Here we search for the pressure that brings the lattice parameter c of SrCaO2 (R-3m) to 17.19 Å, to within 0.01 Å. Each trial is a calculation with PBE in SIESTA 5.4.2. Only 0, 2, 4 and 6 GPa are available as settings for the runs, and any answer must be chosen from among them.

A first run at 0 GPa gives us 17.40 Å. Because the current value is too high, we need to push it the other way. Here a basic physical fact helps: pressure usually shortens the lattice parameters. Following it, we choose 4 GPa and obtain 17.19 Å. This is close enough to 17.19 Å to count as a match, so no further runs are needed. In total we made two runs.